**The formation energy of crystals that contain molybdenum: a search for a set value**

We search among 15 crystals that contain molybdenum for one with a formation energy of −1.30 eV/atom. A difference of 0.10 eV/atom is allowed. Each candidate is calculated in turn with WC in SIESTA 5.4.2. The table shows the mean nearest-neighbour distance for each candidate. These values come from earlier calculations.

| candidate | mean nearest-neighbour distance (Å) |
|---|---|
| MoTeO6 (P4mm) | 1.8690 |
| WMoO6 (P4mm) | 1.8254 |
| MoO2 (P4_2/mnm) | 1.9605 |
| WMoSe6 (P4mm) | 2.3519 |
| NbMo3N4 (P2/m) | 2.1736 |
| BaMoO4 (I4_1/a) | 1.9395 |
| NbMo3N4 (Pm-3m) | 2.1695 |
| Hf3Nb2MoN6 (P-3m1) | 2.2118 |
| AlCu2Mo (F-43m) | 2.5827 |
| BaMoSe4 (I4_1/a) | 2.4842 |
| TiMoN (I4_1md) | 2.0541 |
| MoSnS4 (Imma) | 2.4432 |
| TaMo2N3 (P-62m) | 2.1861 |
| BaMoO3 (cubic perovskite) | 2.1794 |
| W2MoSe9 (Cmmm) | 2.4541 |

We choose the next candidate with a rule from earlier results. For crystals that contain molybdenum, the formation energy is mostly higher when the mean nearest-neighbour distance is larger.

Our first choice is WMoSe6. The calculated formation energy is 0.21 eV/atom. The value is above the target. Next comes MoO2, whose mean nearest-neighbour distance is smaller at 1.9605 Å. The result is −2.05 eV/atom. Linear estimate puts the mean nearest-neighbour distance at about 2.0904 Å, so TiMoN (2.0541 Å) is next. It gives −1.09 eV/atom. No crystal was found. The wanted mean nearest-neighbour distance lies between 1.9605 Å and 2.0541 Å, judging by the results and the rule that guided the search. The untried candidates all fall outside this range. The closest was TiMoN, with −1.09 eV/atom.